The target is a lattice parameter c of 5.18 Å (within 0.01 Å) for GaRu (CsCl type). Calculations with PBEsol in VASP locate the required share of Ru replaced by Ni. Within this study, simulations are restricted to 0, 33.3, 66.7 and 100 %.

A first calculation at 100 % returns 4.98 Å. Starting from the outermost setting produced a result that was too low. This leaves one side of the range, and 33.3 % is tried next, giving 5.10 Å. Further along, at 0 %, the result is 5.18 Å. Agreement with the target of 5.18 Å is within the tolerance, which concludes the search after three runs.